Runs with PBE in FLEUR search for the biaxial strain in the (0001) plane that brings the Fermi velocity of WN (WC type) to 7.32 ×10⁵ m/s, within 0.03 ×10⁵ m/s. The crystal structures were relaxed beforehand with PBEsol. At -3, -1.5, 0, +1.5 and +3 % a run is possible, and at no other setting.

A first calculation at 0 % returns 7.18 ×10⁵ m/s.

The value falls short of the target. To find the direction, a second run is made at +3 %. Result: 6.93 ×10⁵ m/s.

The last two results, joined by a straight line, point to about −1.7 %. At −1.5 %, the closest setting, the value is 7.32 ×10⁵ m/s.

Here the search ends, since the result is within the tolerance.